Here is the search for a minimum direct gap of 1.921 eV, within 0.100 eV, among 14 crystals that contain zinc. Each candidate was calculated in turn with LDA in CP2K 2026.2. From calculations done before, the volume per atom of each candidate is as follows:

| candidate | structure | volume per atom (Å³) |
|---|---|---|
| ZnCd3Te2Se2 | Cm | 28.760 |
| MgZn2O3 | P6_3mc | 11.597 |
| ZnS | R3m | 18.708 |
| MgZn6O7 | R3m | 11.537 |
| Zn2TeS | R3m | 22.895 |
| CaZnO2 | Cmmm | 14.582 |
| Zn3Cd3SeS5 | P3m1 | 21.952 |
| ZnCd2Se3 | Imm2 | 25.472 |
| ZnCdSn2O4 | Imm2 | 15.972 |
| Zn2Sn2SeS3 | P3m1 | 25.068 |
| ZnCd3Te4 | P3m1 | 31.975 |
| Mg2ZnO3 | I4/mmm | 9.342 |
| CdZnS2 | P-6m2 | 21.137 |
| Mg5ZnO6 | Cmmm | 9.295 |

Among crystals that contain zinc, a larger volume per atom has mostly gone with a smaller minimum direct gap in earlier results. That steered which candidate I picked next.

First up was ZnCdSn2O4, with a result of 1.021 eV. The value was below the target. Going to a smaller volume per atom meant Mg2ZnO3, at 9.342 Å³, which gave 3.439 eV. A straight line through the last two results puts the target at a volume per atom of about 13.504 Å³. Of the candidates left, CaZnO2 comes nearest (14.582 Å³), and it gave 1.860 eV. This one fits, and the search ended after three runs.